Protocol: finding a chosen effective hole mass within a set of crystals that contain nitrogen

Out of 10 crystals that contain nitrogen we seek one whose effective hole mass is 0.563 mₑ to within 0.030 mₑ, computing the effective hole mass for one candidate at a time with LDA in CP2K. The table below summarises the band gap for each candidate, taken from earlier calculations.

```
candidate        band gap (eV)
Al2Ga3N5 (R3m)             2.5
Y2Sc4InN7 (Cm)             0.4
GeSn2N4 (I-42d)            1.0
Al2NCl (Pmn2_1)            0.8
BN (Fmm2)                  3.3
InB5P3N3 (Amm2)            0.3
YAl2InN4 (P3m1)            1.4
YAlN2 (P4/mmm)             0.6
GaIn2BN4 (Pm)              0.8
YScInN3 (I4mm)             0.5
```

In earlier results for crystals that contain nitrogen, those with a larger band gap mostly also had a larger effective hole mass. This trend is used to decide which candidate to try next.

The first run is for YAl2InN4 and gives 0.489 mₑ.

The result lies below the target, which points to a larger band gap. The next candidate is Al2Ga3N5, with 2.5 eV, and it gives 0.560 mₑ.

This crystal is the one that was looked for, so the search ends here.